A search of crystals of four elements by transverse speed of sound

The question is which of 14 crystals of four elements has a transverse speed of sound of 3.77 km/s, within 0.08 km/s. I calculated the transverse speed of sound for one candidate at a time, with PET-OMat-S in UPET 0.3.1. From earlier calculations we have the mean nearest-neighbour distance for each candidate:

```
candidate,structure,mean nearest-neighbour distance (Å)
MnFeCoPd,P4mm,2.53
YScInN3,P3m1,2.33
WMoSi2C4,P3m1,1.93
Ca6SnBiN2,Fm-3m,2.66
Mg2Cd3SeS4,R3m,2.54
Al4Ir2Ru2Mo,P3m1,2.51
Al3CoNiIr,P4mm,2.51
KAlC2O6,R-3,1.50
AlGa2AsN2,Imm2,2.03
TiTaMoP3,P3m1,2.50
CsCdI2Cl,Pmmm,3.09
TaNbMoC3,Imm2,2.20
TaRe2WP4,Amm2,2.46
AlIn2P2N,P3m1,2.30
```

For crystals of four elements, earlier results link the two properties in opposite directions. Those with a larger mean nearest-neighbour distance mostly have a lower transverse speed of sound. I picked candidates on that basis.

YScInN3 came first. Its transverse speed of sound is 3.86 km/s. That is too high. So the next candidate has a larger mean nearest-neighbour distance: TiTaMoP3, at 2.50 Å. It gives 3.79 km/s. This is the one. The search among the crystals stops here.